### Minimum direct gap of LiNbO3 (R3c) as a function of shear strain between [1-100] and [0001]

Task: find the shear strain between [1-100] and [0001] at which the minimum direct gap of LiNbO3 (R3c) reaches 3.42 eV, within 0.01 eV. Calculations with PBE in Quantum ESPRESSO. Runs are available only at 0, +2.25, +4.5 and +6.75 %.

At 0 %: 3.58 eV.

Result of the first run is above the target. That run already sat at the limit of the range, so the search can only move one way. +4.5 % gives 3.42 eV.

The result is close enough to 3.42 eV. Search ends.